# Search for a target electron affinity among films that contain aluminium

A crystal with an electron affinity of 4.75 eV within 0.04 eV is sought among 10 films that contain aluminium. The calculations, performed one candidate at a time, employ PBEsol in GPAW 26.7.0.

Earlier calculations provide the band gap for every candidate, as summarised in the following table.

| candidate | crystal structure | film | band gap (eV) |
|---|---|---|---|
| InAlN2(010) | Pna2_1 | 10.0 Å | 1.28 |
| AlInAs2(11-20) | R3m | 6.2 Å | 0.36 |
| Al3Ga2Sb5(11-20) | R3m | 4.3 Å | 1.26 |
| AlInAsP(11-20) | P3m1 | 8.2 Å | 1.61 |
| AlInTl2Se4(100) | I-42m | 4.0 Å | 1.12 |
| Al3In2AsP4(100) | Imm2 | 6.0 Å | 0.48 |
| Al6As5P(010) | Cm | 12.0 Å | 0.94 |
| Al5AsP4(100) | I-4 | 8.7 Å | 0.53 |
| Al4BSb5(100) | Imm2 | 8.4 Å | 0.46 |
| LiAlH4(110) | P-43m | 11.3 Å | 3.57 |

The choice of the next candidate is informed by earlier results for films that contain aluminium, in which the electron affinity tends to be smaller where the band gap is larger.

The first candidate is Al3In2AsP4(100), with a calculated electron affinity of 4.97 eV. With the result too high, Al6As5P(010) is selected for its larger band gap (0.94 eV). Its calculated value is 4.46 eV. From a straight line through the last two results, a band gap of about 0.68 eV is expected to meet the target. The remaining candidate nearest to this is Al5AsP4(100), at 0.53 eV, giving 4.74 eV. Accordingly, this is the crystal in question, and the search ends here.